At which strain along [0001] under uniaxial stress does AlCuO2 (P6_3/mmc) reach a maximum zone-centre phonon frequency without LO shift of 857.74 cm⁻¹, within 2.00 cm⁻¹? This is determined by calculations with PBEsol in GPAW. The data set contains runs at -4.5, -3, -1.5 and 0 % and at no other settings.

A first calculation at 0 % gives 836.26 cm⁻¹. −3 % is run second. The first run used an extreme setting and gave too low a value, which leaves only settings on one side. The value for −3 % is 856.41 cm⁻¹. That lies within the tolerance, so no further runs are made.